Our question is which of 12 crystals that contain bismuth has a minimum direct gap of 0.64 eV, allowing a tolerance of 0.10 eV. We calculate the minimum direct gap with TASK in GPAW, one candidate after another. The structures used here were not relaxed with the same method but had been relaxed beforehand with PBEsol. Before calculating anything, we collect the known mean atomic mass of every candidate in a table.

```
candidate,mean atomic mass (u)
Li2BiSbO6 (R3),44
Ba2TaBiO6 (Fm-3m),76
ScBiTeO2 (I4mm),83
GaBiO3 (cubic perovskite),65
GaBiO3 (Imma),65
Y2CoAgBi2 (R3m),127
YNiBi (half-Heusler),119
Mg3BiH3 (Pm-3m),41
Sc3BiO6 (R3),44
SrMg2Bi2 (P-3m1),111
Ge2Bi2Te3Se2 (Cm),123
ZrCoBi (half-Heusler),120
```

To choose among the candidates, we rely on earlier results for crystals that contain bismuth. In those, a higher mean atomic mass has mostly been accompanied by a smaller minimum direct gap.

For Mg3BiH3, the first candidate, the result is 3.77 eV. This is too high, so we next try a crystal with a higher mean atomic mass: Y2CoAgBi2, whose mean atomic mass is 127 u. It gives 0.54 eV. This result, 0.54 eV for Y2CoAgBi2, is close enough to 0.64 eV, so the search is complete after two runs.